### Adjusting share of S replaced by Cl to reach a target lattice parameter c in ZnCu2GeS4 (I-42m)

For ZnCu2GeS4 (I-42m), the share of S replaced by Cl is varied until the lattice parameter c comes to 10.6420 Å within 0.0070 Å, with each run calculated by MACE-MPA-0+D3(BJ) in MACE 0.3.16. The available settings are 0, 3.12, 5 and 12.5 %, and runs at settings in between are not possible.

A first run at 3.12 % comes out at 10.5342 Å. The result lies below the target. To find out which way to move, a second run is made at 5 %, giving 10.5548 Å. Using a straight line through the two latest results gives about 13.0 %, and the run at 12.5 %, the nearest setting, gives 10.6456 Å. That is close enough to 10.6420 Å, and the search stops after three runs.